# Finding the biaxial strain in the (110) plane that gives Cs2InCuBr6 (I4/mmm) the wanted minimum direct gap

We want to know at what biaxial strain in the (110) plane the minimum direct gap of Cs2InCuBr6 (I4/mmm) comes to 1.000 eV, give or take 0.006 eV. To find out, we run PBE in VASP. The settings we are able to run are -0.75, 0, +0.75 and +1.5 %, and no others.

Our starting point is 0 %, with a result of 0.980 eV. Since the value is too low and one run gives no direction, we try -0.75 % next, which gives 0.945 eV.

From the last two runs, a linear estimate puts the target at roughly +0.43 %. We run at +0.75 %, as close as we can get, and obtain 1.012 eV. The search ends without a match. The results for 0 % and +0.75 %, which sit next to each other, bracket the target of 1.000 eV, yet both miss it by more than the tolerance. +0.75 % is closer, at 1.012 eV, and a linear estimate puts the target at about +0.47 %.